Which share of Si replaced by Sn gives SiGe (zinc blende) a lattice parameter a of 5.7092 Å, to a tolerance of 0.0300 Å? Runs with AM05 in VASP settle the question. The settings open to calculation are restricted to 0, 25, 50, 75 and 100 %.

The first calculation, at 50 %, yields 5.8436 Å. The result lies above the target. To learn which way to go, a second calculation is made at 0 %, giving 5.5629 Å. A linear estimate from the last two results places the target near 26 %. The closest setting that can be used is 25 %, which yields 5.7016 Å. That result lies within the tolerance, and the search is complete.